# Search over biaxial strain in the (100) plane for a target mean nearest-neighbour distance in La4TeSO4 (Cmmm)

For La4TeSO4 (Cmmm) we set out to find the biaxial strain in the (100) plane at which its mean nearest-neighbour distance reaches 2.604 Å, within 0.001 Å, by calculation with r2SCAN in the unnamed plane-wave code. The set of settings we were able to run comprises -0.8, 0, +0.8 and +1.6 % and nothing else.

A first run at 0 % yielded 2.596 Å. Since stretching a crystal usually moves its atoms apart, and the value found so far was too low, the search shifted to +0.8 %, where the result was 2.601 Å. Drawing a straight line through the two most recent results puts the target near +1.28 %. We therefore chose +1.6 %, which is as close as the settings allow, and found 2.605 Å. Since this is within the tolerance, the search was complete.

The following table gathers the runs covered so far and keeps them in the order in which they were done.

| strain (%) | mean nearest-neighbour distance (Å) |
|---|---|
| 0 | 2.596 |
| 0.8 | 2.601 |
| 1.6 | 2.605 |